We search for the thickness of a film with (001) faces that sets the work function of TiCoSi (Pnma) to 3.750 eV within 0.004 eV. Each run uses PBE in VASP 6.6.1. Calculations are available only at 3.4, 6.9, 10.3 and 13.8 Å.

Our first run uses 6.9 Å and returns 3.830 eV. This is above the target. We probe a second setting, 3.4 Å, to find the trend. The result is 3.899 eV. The step moved the value away from the target. A run at 13.8 Å, on the opposite side, returns 3.738 eV. The values at 6.9 Å and 13.8 Å lie on either side of the target. A run at 10.3 Å in between yields 3.748 eV. With this result inside the tolerance, the search stops.

The following table records each run in the sequence in which it was carried out.

| thickness (Å) | work function (eV) |
|---|---|
| 6.9 | 3.830 |
| 3.4 | 3.899 |
| 13.8 | 3.738 |
| 10.3 | 3.748 |